The aim is the share of P replaced by As at which the density of B2PN (P3m1) comes to 3.08 g/cm³, within 0.08 g/cm³. The runs use MACE-MPA-0 in MACE. Calculations are available only at 0, 33.3, 66.7 and 100 %.

The first run, at 100 %, gives 4.56 g/cm³. The opening run, at an extreme setting, gave too high a value. That leaves settings on a single side. Next is 66.7 %, with a result of 4.12 g/cm³. The last step went the right way but not far enough. The next run, further on at 33.3 %, gives 3.61 g/cm³. Still short of the target after a step in the right direction. Going on to 0 % gives 3.05 g/cm³. The result lies close enough to 3.08 g/cm³, within the tolerance, and the search is complete. Interpolating between the runs places exactly 3.08 g/cm³ at about 1.8 %.